We look for the biaxial strain in the (0001) plane that brings the mean nearest-neighbour distance of PbSb2O6 (P-31m) to 2.0362 Å, with a tolerance of 0.0020 Å. The calculations use LDA as implemented in CP2K. The calculations are limited to a fixed set of settings, namely -4.5, -3, -1.5 and 0 %.

We start at 0 %, which gives 2.0680 Å. So far the value is too high. Since stretching a crystal usually moves its atoms apart, the next run moves to the side that this points to, with −3 %, and gives 2.0459 Å. A straight line through the last two runs reaches the target at about −4.3 %. The nearest available setting is −4.5 %, which gives 2.0362 Å. With the result inside the tolerance around the target of 2.0362 Å, the search is complete.